The aim is to identify which of 11 crystals of space group P4/mmm has a density of 12.592 g/cm³ within 0.300 g/cm³. Candidates are calculated one after another with PET-OMat-S in UPET 0.3.1.

The mean atomic mass of each candidate is already known and is listed in the following table.

| candidate | mean atomic mass (u) |
|---|---|
| Ni2AuSn | 108.3 |
| Ca2SnPBr3 | 67.1 |
| Li2HfVO4 | 38.4 |
| Ti3AlCu2 | 49.6 |
| Na2TaNbO6 | 41.6 |
| NiRuGe2 | 76.3 |
| K2ZrMoO6 | 36.1 |
| Ca2CdNiO6 | 34.7 |
| ZnRu2Si | 73.9 |
| LaZnPt2 | 148.6 |
| Cd7Sn | 113.2 |

In earlier results for crystals of space group P4/mmm, the density is mostly higher when the mean atomic mass is higher. The selection of candidates is based on this.

The calculation of NiRuGe2 is carried out first and gives 9.348 g/cm³. A higher mean atomic mass is sought in the next candidate because the last result lies below the target. This leads to Cd7Sn, with 113.2 u, which gives 7.906 g/cm³. Contrary to expectation, Cd7Sn gives a value further from the target. This indicates that the mean atomic mass is not all that counts, and further candidates are considered. A higher mean atomic mass is sought in the next candidate because the last result lies below the target. This leads to LaZnPt2, with 148.6 u, which gives 12.619 g/cm³. The target is thereby met within the tolerance, and this crystal is taken as the one looked for.